Finding the biaxial strain in the (001) plane that gives C (diamond) a wanted birefringence

Calculations with PBEsol in VASP 6.6.1 are used to determine the biaxial strain in the (001) plane at which the birefringence of C (diamond) comes to -0.02, within a tolerance of 0.01. The settings available for the runs are limited to -2, -1, 0, +1 and +2 %.

The first run, at 0 %, gives 0.00.

The result is too high, but a single run leaves the direction open. A second calculation at +2 % gives -0.06.

The linear estimate based on the two most recent runs is about +0.7 %. Since +1 % is the nearest setting available, we calculate there and find -0.03.

Since this is within the tolerance, no further runs are needed, and the search ends after three runs.